For HfTi3Si4 (Pm), we look for the share of Si replaced by Al at which the density of states near the Fermi level equals 0.44 states/eV per atom within 0.01 states/eV per atom. Each run uses PBEsol in CP2K 2026.2. We take the crystal structures from relaxations carried out beforehand with r2SCAN. The calculations cover only the settings 0, 6.25, 12.5 and 25 %.

The search opens with a run at 25 %. It yields 0.50 states/eV per atom.

An extreme setting starts the search, and its result exceeds the target. This leaves candidates on one side only. Among them, 12.5 % comes next and gives 0.44 states/eV per atom.

This lies within the tolerance, and the search ends after two runs.